Which of 9 crystals of space group Pm has a minimum direct gap of 0.41 eV, within 0.08 eV? Candidates were calculated one at a time with LDA in CP2K 2026.2. The crystal structures had been relaxed with PBEsol beforehand. The table below lists the known mean atomic mass of each candidate.

```
candidate     mean atomic mass (u)
Zn3In2Si3N8                  38.88
Al3InAs4                     61.93
Al2Ga2AsP3                   45.16
Zn6Cd2TeSeS6                 63.50
Al3InN4                      31.47
Al3InP4                      39.96
La3YO6                       60.16
Cd6Te3Se2S                  103.94
Ga3AlN4                      36.52
```

Earlier results for crystals of space group Pm showed that those with a higher mean atomic mass mostly had a smaller minimum direct gap. This guided the choice of candidates.

For Al3InAs4, the first candidate, the minimum direct gap came out as 1.05 eV. Too high, so the search moved to a higher mean atomic mass, choosing Zn6Cd2TeSeS6 at 63.50 u. It gave 0.44 eV. This was the crystal that was sought, and the search stopped after two runs.